**Looking through crystals of space group Cm for the right bulk modulus**

Target: a bulk modulus of 39.7 GPa, within 6.0 GPa, among 14 crystals of space group Cm. Each candidate is calculated separately with MACE-MPA-0+D3(BJ) in MACE.

For each candidate, the mean nearest-neighbour distance from earlier calculations is as follows.

```
candidate	mean nearest-neighbour distance (Å)
W2Mo2SeS7	2.4128
CdSn5O6	2.2063
WSeS	2.4568
Al6Se5S	2.4083
Mg2Cd6Te3Se4S	2.6211
Ga3InTe2SeS	2.5263
Y2Sc3GaN6	2.2097
ScAl3O6	1.8983
HfIn2GeO7	1.8978
In8Se7S	2.6362
Ga4Te3S	2.4997
Li3TaNb2O9	1.9196
HfIn4Si2GeO14	1.8045
ZnCd3TeSe2S	2.5074
```

For crystals of space group Cm, previous results show the bulk modulus is mostly lower where the mean nearest-neighbour distance is larger. We use this to pick the next candidate.

1. HfIn4Si2GeO14 goes first and comes out at 111.9 GPa.
2. That's too high, so next is a crystal with a larger mean nearest-neighbour distance: CdSn5O6, at 2.2063 Å. It gives 49.6 GPa.
3. The last two results, joined by a straight line, point to a mean nearest-neighbour distance of about 2.2701 Å. Among the candidates left, Y2Sc3GaN6 is nearest, with 2.2097 Å, and gives 168.3 GPa.
4. Against the rule of thumb, Y2Sc3GaN6 moved away from the target. Mean nearest-neighbour distance is a guide, not the whole story. Since the value exceeds the target, a candidate with a larger mean nearest-neighbour distance is chosen, namely In8Se7S (2.6362 Å). The calculation yields 26.7 GPa.
5. A straight line through the last two results puts the target at a mean nearest-neighbour distance of about 2.5970 Å. Among the remaining candidates, Mg2Cd6Te3Se4S comes nearest, at 2.6211 Å. It gives 43.2 GPa.

So this crystal is the one, and no further candidates need checking.